I went looking among 14 films that contain gallium for one with a band gap of 2.73 eV (tolerance 0.10 eV), running VASP with r2SCAN on one candidate after another.

From earlier calculations, the mean nearest-neighbour distance of each candidate is already known:

| candidate | crystal structure | film | mean nearest-neighbour distance (Å) |
|---|---|---|---|
| Ga5P4N(100) | Imm2 | 7.4 Å | 2.163 |
| Al2GaSb2As(010) | Imm2 | 19.1 Å | 2.532 |
| GaAlN2(010) | Cm | 6.3 Å | 1.838 |
| Ga6SbAs5(10-10) | P31m | 12.1 Å | 2.448 |
| AlGa2As3(010) | Cmc2_1 | 6.9 Å | 2.401 |
| GaInP2(11-20) | P3m1 | 8.0 Å | 2.379 |
| GaB2N3(100) | Imm2 | 6.8 Å | 1.583 |
| Ga2Au(111) | antifluorite | 14.0 Å | 2.627 |
| Ga3AlN4(010) | Cm | 7.9 Å | 1.873 |
| MgGaNi2(110) | Heusler | 6.2 Å | 2.458 |
| GaTlSe2(100) | I4/mcm | 11.9 Å | 2.633 |
| GaInAsN(11-20) | R3m | 3.6 Å | 2.085 |
| Ga2InAu2(0001) | P6_3/mmc | 6.4 Å | 2.606 |
| Al2GaAs3(11-20) | P3m1 | 4.0 Å | 2.385 |

Earlier results for films that contain gallium show that those with a larger mean nearest-neighbour distance mostly have a smaller band gap, so I used that to guide my choice.

I started with Al2GaSb2As(010), whose band gap came out at 0.77 eV. Too low. Next I took GaAlN2(010), whose mean nearest-neighbour distance is smaller (1.838 Å), and got 2.74 eV. So this is the crystal I was looking for, and I stopped after two runs.